Using VASP 6.6.1 with PBE, candidates among 15 crystals of space group Cmmm are calculated one by one until one has a Debye temperature of 258 K, within 20 K.

From previous calculations, the volume per atom of each candidate is listed below.

```
candidate  volume per atom (Å³)
FeCoF4                     12.2
YSc2AlN4                   11.6
Sc5InN6                    11.8
SnSiO4                     10.2
ZrW                        18.6
LiTa2AgO6                  12.1
TaW                        17.0
NbMo                       16.8
SiGeO4                      8.9
SrCaHf2O6                  13.6
Mg5ZnS6                    17.6
HfSnO4                     12.7
Ni3Pd                      12.1
VGaO4                      10.3
Nb4CN3                     11.0
```

Guide for the choice: in earlier results for crystals of space group Cmmm, a larger volume per atom mostly comes with a lower Debye temperature.

Beginning with Nb4CN3 gives 650 K.

The result is above target. Next comes TaW, whose volume per atom is larger at 17.0 Å³, and it gives 267 K.

Close enough to 258 K, so this crystal is the answer. Stopped after two runs.